Finding the pressure that gives AlGa3P4 (R3m) a target minimum direct gap

For AlGa3P4 (R3m), the minimum direct gap should come to 2.09 eV, within 0.01 eV. Calculations with r2SCAN+rVV10 in VASP determine the pressure needed. The geometries come from an earlier relaxation with PBE. Calculations are available only at the following settings: 0, 1.5, 3, 4.5 and 6 GPa.

A first calculation at 0 GPa yields 2.01 eV. Starting at an extreme setting gave a value below the target. The remaining candidates therefore all lie on one side, and 3 GPa is tried next. The result is 2.13 eV. The linear estimate from the last two runs is about 2.0 GPa. We take 1.5 GPa, the nearest setting available, and obtain 2.07 eV. The search ends without a match. Settings 1.5 GPa and 3 GPa are neighbours, and their results enclose the target of 2.09 eV, yet both miss the tolerance. Closest is 1.5 GPa at 2.07 eV. Linear interpolation places the target near 2.0 GPa.

The following table summarises each of these runs in the order in which they were made.

```
pressure (GPa)  minimum direct gap (eV)
0                                  2.01
3                                  2.13
1.5                                2.07
```